This section finds the pressure giving Al2NiCuRu2 (P4mm) a lattice parameter c of 16.97 Å, within 0.02 Å, using PBEsol calculations in VASP 6.6.1. No runs are provided outside the set 0, 5, 10 and 20 GPa.

The first run, at 0 GPa, gives 17.19 Å. Value so far: too high. Physically, pressure usually shortens the lattice parameters. The search therefore moves to 10 GPa, with the result 16.97 Å. That lies within the tolerance, so no further runs are made.